One by one, 12 crystals that contain cadmium can be calculated with PBE in Quantum ESPRESSO. The question is which of them has a mean nearest-neighbour distance of 2.4950 Å, within 0.0400 Å. The mean atomic masses of all candidates are known from the start:

| candidate | structure | mean atomic mass (u) |
|---|---|---|
| Cd3Se2S | Cm | 87.9 |
| Zn2CdHgSe4 | P-42m | 95.0 |
| Cd2SeS | R3m | 84.0 |
| Nb2Cd2O7 | Fd-3m | 47.5 |
| MnCd2Rh | Heusler | 95.7 |
| Cd2Bi | P6/mmm | 144.6 |
| La2CdSi | Amm2 | 104.6 |
| Mg2Cd3S5 | R3m | 54.6 |
| Cd4PTe2Br | Pmm2 | 102.0 |
| CdHgPCl | P3m1 | 94.9 |
| AlInCdO4 | Imma | 45.5 |
| Cd5Te3Se2 | R3m | 110.3 |

Within crystals that contain cadmium, earlier results link a higher mean atomic mass to a larger mean nearest-neighbour distance in most cases. That link steers the choice.

We begin with AlInCdO4. Its mean nearest-neighbour distance comes out as 2.0251 Å. The value falls short, which calls for a higher mean atomic mass. Next comes Cd3Se2S, with 87.9 u, and it yields 2.6180 Å. The last two results, taken along a straight line, suggest a mean atomic mass of about 79.1 u. Among the remaining candidates, Cd2SeS with 84.0 u lies closest. Its result is 2.6001 Å. The result is too high. Aiming lower, we pick a candidate with a lower mean atomic mass, namely Mg2Cd3S5 with 54.6 u, and obtain 2.5062 Å. This is the crystal the search was looking for, found after four runs.